**Selection of films with (100) faces by ionisation energy**

This entry searches 12 films with (100) faces for an ionisation energy of 6.024 eV, within 0.090 eV. Each candidate is calculated in turn with PBE in CP2K. Structures were relaxed beforehand with PBEsol. Below is the band gap for every candidate. These values were calculated earlier.

\begin{tabular}{lrrr}
\hline
candidate & crystal structure & film & band gap (eV) \\
\hline
Al2GaAs2P(100) & Imm2 & 5.9 Å & 0.27 \\
ScGaO3(100) & C2/m & 6.3 Å & 3.70 \\
Sc3Al2N5(100) & C2/m & 13.3 Å & 0.32 \\
Li2ScInO4(100) & I-4m2 & 4.2 Å & 2.49 \\
Pb5Se3S2(100) & I4/mmm & 8.5 Å & 1.05 \\
Si4GeC(100) & Imm2 & 3.6 Å & 0.32 \\
Zn5Te4Se(100) & I-4 & 14.2 Å & 1.24 \\
ZrHfO4(100) & I-4m2 & 4.0 Å & 4.59 \\
RbNaLi2O2(100) & Pmn2\_1 & 6.9 Å & 1.48 \\
Ga3In2As5(100) & C2 & 13.8 Å & 0.85 \\
SiGe4Sn(100) & Imm2 & 4.1 Å, H-capped & 1.50 \\
Ga5SbAs4(100) & Imm2 & 6.1 Å & 0.18 \\
\hline
\end{tabular}

Among films with (100) faces, those with a larger band gap mostly have a higher ionisation energy. The search uses this as a guide.

The first run is for Pb5Se3S2(100). Its ionisation energy is 4.522 eV.

Too low. ScGaO3(100) is chosen next for its larger band gap of 3.70 eV. The result is 6.666 eV.

Linear estimate from the last two results: band gap of about 2.91 eV. Nearest remaining candidate: Li2ScInO4(100), at 2.49 eV. Result: 5.401 eV.

Search closed without a match after three runs. The results so far and the search rule put the wanted band gap between 2.49 eV and 3.70 eV. No untried candidate has a band gap in that interval. The closest result was that of Li2ScInO4(100), at 5.401 eV.